# Crystals with the wurtzite structure: selection of a candidate by lattice thermal conductivity at 300 K

This search examines 9 crystals with the wurtzite structure for a lattice thermal conductivity at 300 K of 50.77 W/(m K), with a tolerance of 2.00 W/(m K). Each candidate is calculated individually with PBEsol, using GPAW 26.7.0. The candidates and their Debye temperature, as known from earlier calculations, are given in the table below.

```
candidate  elastic Debye temperature (K)
MgSe                                 237
ZnO                                  390
BeTe                                 329
GeC                                  729
CdTe                                 160
InP                                  294
ZnSe                                 271
ZnTe                                 224
MgS                                  346
```

Earlier results for crystals with the wurtzite structure show that those with a higher Debye temperature mostly have a higher lattice thermal conductivity at 300 K. This guides the choice of candidates.

1. Starting with ZnSe, one obtains a lattice thermal conductivity at 300 K of 16.63 W/(m K).
2. The value is below the target. A higher Debye temperature is therefore sought, and MgS (346 K) is calculated next, giving 30.41 W/(m K).
3. Drawing a straight line through the two most recent results, one expects the target at a Debye temperature of roughly 457 K. Among those left, ZnO (390 K) is nearest, and its result is 49.49 W/(m K).

This result matches the target within the tolerance, so the crystal is the one being looked for. The search required three runs.